Dependence of the mean nearest-neighbour distance of In5As3N2 (R3m) on the strain along [0001] under uniaxial stress

For In5As3N2 (R3m), the strain along [0001] under uniaxial stress is varied until the calculated mean nearest-neighbour distance equals 2.359 Å within 0.001 Å. All runs use r2SCAN in the unnamed plane-wave code. Calculations are available only at the settings -0.8, 0, +0.8 and +1.6 %.

Starting at 0 %, the calculation produces 2.361 Å. It is established that stretching a crystal usually moves its atoms apart. Since the value so far is too high, the search moved to -0.8 %, where the calculation gave 2.358 Å. Since this value is within the tolerance of the target value, no further runs are needed. If the results are interpolated, the setting that gives exactly 2.359 Å is about -0.533 %.